# On the pressure required for a given density of AlRh (CsCl type)

Calculations with r2SCAN, performed in GPAW, are used to determine the pressure at which AlRh (CsCl type) attains a density of 8.19 g/cm³, to within 0.02 g/cm³. The set of settings at which calculations were possible is limited to 0, 3, 6 and 12 GPa.

The first calculation, at 0 GPa, gives 8.08 g/cm³. The search has so far produced a value that is too low. As pressure raises the density, the next run is made at 6 GPa, which returns 8.29 g/cm³.

A straight line through the last two results reaches the target at about 3.1 GPa. The nearest available setting is 3 GPa, which gives 8.19 g/cm³. This value meets the target of 8.19 g/cm³ within the tolerance, so no further runs are required.